# Finding a target bulk modulus among crystals of space group Amm2 that contain phosphorus

Among 15 crystals of space group Amm2 that contain phosphorus, we look for one whose bulk modulus is 85 GPa, to within 5 GPa. Each candidate is calculated separately with SevenNet-l3i5, using SevenNet 0.13.0. Earlier calculations provide the volume per atom of every candidate, which we collect here.

```
candidate   volume per atom (Å³)
In4SbP3                   28.933
B4AsP3                    12.322
TaNb2P3                   16.038
In4As3P                   28.866
B4SbP3                    13.161
In3AuAs3P                 27.630
Li4Fe3MoP4                14.183
Al4SbP3                   22.861
Ga4SbP3                   22.762
B4BiP3                    13.665
AlIn3As3P                 27.284
Al4As3P                   22.721
Al4AsP3                   21.387
Al2In2As3P                25.667
Al3InAs3P                 24.301
```

In earlier results for crystals of space group Amm2 that contain phosphorus, crystals whose volume per atom is larger mostly have a bulk modulus that is lower. This gives us a reasonable order in which to try the candidates.

We start the search with Al2In2As3P and obtain 58 GPa. This is too low, so we turn to a crystal with a smaller volume per atom: Al4As3P, whose volume per atom is 22.721 Å³. It gives 72 GPa. The last two results give a linear estimate. The target should lie at a volume per atom of about 19.985 Å³. Among those left, Al4AsP3 is closest at 21.387 Å³. It yields 82 GPa. That matches the target of 85 GPa, so this is the crystal we wanted, and the search is complete after three runs.